# Which of the crystals of space group Pmn2_1 has the wanted minimum direct gap

The question is which of 15 crystals of space group Pmn2_1 reaches a minimum direct gap of 1.5 eV, to within 0.1 eV. Each candidate is calculated separately with PBE, using GPAW. The crystal structures were relaxed beforehand with a different method, PBEsol. The table below lists the mean atomic mass of each candidate, which is already known.

```
candidate	mean atomic mass (u)
Li3VO4	16.97
GaInP2	61.62
CdSO4	34.74
FeAsCl	55.41
AlGa2SbAs2	73.01
FeSeS	55.63
ZrTiO4	33.85
SnSiO4	35.13
MgCdSe2	73.66
Al3InN4	31.47
GaAlN2	31.18
BaSrCa2Sn2	90.42
FeTeSe	87.47
TiSiO4	23.32
AlHO2	15.00
```

Among crystals of space group Pmn2_1, a higher mean atomic mass mostly goes with a smaller minimum direct gap, as earlier results show. We use this to choose among the candidates. The first calculation is for FeTeSe and gives 0.6 eV. This is too low, so the next candidate should have a lower mean atomic mass. We take MgCdSe2, whose mean atomic mass is 73.66 u. It gives 1.5 eV. This crystal meets the target of 1.5 eV within the tolerance. The search ends here, after two runs.